ScRh (CsCl type), density. Want 7.61 g/cm³, within 0.05 g/cm³. Will scan share of Rh replaced by Ag. LDA calculations in Quantum ESPRESSO. Settings are limited to 0, 25, 50, 75 and 100 %. Other values cannot be run.

At 0 % the value is 7.83 g/cm³.

Too high at the first run, which sat at the edge of the settings. So we can only go one way. The next run uses 50 %. Result: 7.33 g/cm³.

From a straight line through the last two results: about 22 %. Nearest setting, 25 %, gives 7.58 g/cm³.

This is within the tolerance of the target. The search ends.